Finding the right shear strain between [100] and [001] for a target minimum direct gap of SrCaTi2O6 (I-42m)

For SrCaTi2O6 (I-42m), which shear strain between [100] and [001] brings the minimum direct gap to 2.28 eV, give or take 0.01 eV? We find out by running vdW-DF2 in SIESTA 5.4.2. The structures used here had already been relaxed with PBEsol. Calculations can be done at 0, +1.5, +3 and +4.5 % and at no other settings.

Our first calculation is at +4.5 %, and it gives 2.38 eV.

We started at the edge of the range and landed too high. From here the search can only go one way, so we try +1.5 %. This gives 2.34 eV.

That step went the right way but not far enough, so we go further, to 0 %. It gives 2.28 eV.

That meets the target, so we stop after three runs.